The task is to find which of 15 crystals that contain arsenic has a band gap of 1.749 eV, within 0.060 eV. We calculate the band gap one candidate at a time with PBE0@PBE in GPAW 26.7.0. These calculations use structures previously relaxed with PBE. We have the mean atomic mass for all candidates in advance, as listed here.

| candidate | structure | mean atomic mass (u) |
|---|---|---|
| Al3As2P | P3m1 | 43.63 |
| AlGa3As2P2 | Pm | 55.99 |
| AlGa2AsPN | C222_1 | 47.72 |
| AgAsO3 | C2/c | 46.16 |
| Al3Sb2As | Imm2 | 66.56 |
| AlGa5As6 | R3 | 68.76 |
| AlInAs2 | P-4m2 | 72.91 |
| Ga3In3AsP5 | P3m1 | 65.29 |
| AlGa2As3 | C222 | 65.20 |
| In4AsP3 | Amm2 | 78.39 |
| AgHgAsS3 | Cc | 79.93 |
| B3SbAs2 | Imm2 | 50.67 |
| AlAs | wurtzite | 50.95 |
| AlGa4As5 | Cm | 68.05 |
| AlGaInAs3 | Cm | 72.72 |

For crystals that contain arsenic, earlier results link a higher mean atomic mass to a smaller band gap in most cases, and the search follows this trend.

1. The first candidate is B3SbAs2, with a band gap of 2.048 eV.
2. The result exceeds the target. We move to a higher mean atomic mass and take AlGa3As2P2 (55.99 u), which yields 2.339 eV.
3. The result for AlGa3As2P2 moves away from the target, against the rule of thumb, so mean atomic mass is not the only factor. The search continues. To bring the value down, we pick a crystal with a higher mean atomic mass, AlGa5As6 at 68.76 u. It gives 1.703 eV.

The result lies within the tolerance, so this is the crystal we look for, found after three runs.